Which of the crystals of space group Pmc2_1 has the wanted volume per atom

Goal: among 10 crystals of space group Pmc2_1, find one whose volume per atom is 27.047 Å³ within 0.400 Å³. Calculations use GFN1-xTB in tblite 0.8.0, one crystal at a time.

The table lists the known mean atomic mass of every candidate.

```
candidate	mean atomic mass (u)
GaAlP2	39.66
W2SeS3	90.47
Al2AsP	39.96
GaAlAs2	61.64
Ga2AsP	61.34
In2AsP	83.88
SiGe	50.36
Cu2IBr	83.47
Cu2ICl	72.36
B2PN	16.65
```

We use a trend from earlier results for crystals of space group Pmc2_1: where the mean atomic mass is higher, the volume per atom is mostly larger.

First candidate: SiGe, with 23.100 Å³.

That falls short. A higher mean atomic mass should help, so we take Cu2ICl with 72.36 u. It yields 25.083 Å³.

The value is below the target. We move to a higher mean atomic mass and try Cu2IBr (83.47 u), which gives 27.165 Å³.

This crystal is the one we were looking for.